**Finding the pressure at which IrO2 (rutile) reaches a target Young's modulus**

In this protocol the pressure is varied until the Young's modulus of IrO2 (rutile), calculated with PBEsol in VASP, matches 269.51 GPa within 1.00 GPa. The setup permits computations at 0, 3, 6, 9 and 12 GPa, and no further settings are included in the series.

We begin at 0 GPa, where the calculation yields 276.39 GPa. The extreme setting used in the first run produced a value that was too high, which leaves only one side of the range open. The run with 3 GPa follows and gives 274.52 GPa. A linear estimate based on the two latest runs puts the target near 11.0 GPa. Running at 12 GPa, the nearest available setting, we obtain 251.54 GPa. A straight line through the last two runs reaches the target at about 5.0 GPa. The nearest available setting is 6 GPa, and there the calculation gives 269.54 GPa. The result therefore agrees with the target of 269.51 GPa within the tolerance, and no further runs are needed.